Search for the share of Nb replaced by Ta that gives NbSiC2 (P-4m2) the wanted density

Using UPET with PET-OMat-S, a series of runs for NbSiC2 (P-4m2) was made to locate the share of Nb replaced by Ta that gives a density of 6.37 g/cm³ to within 0.10 g/cm³. At 0, 25, 50, 75 and 100 %, and at no other setting, runs could be performed.

Starting at 75 %, the calculation yields 7.05 g/cm³. A second run at 100 % is needed, since the first value lies above the target and says nothing about the direction. It returns 7.80 g/cm³.

A linear estimate from the last two points puts the target near 52 %, so the next run is at 50 %, the closest available setting. It yields 6.30 g/cm³. Since this is within the tolerance, no further runs are needed, and the search is complete after three runs.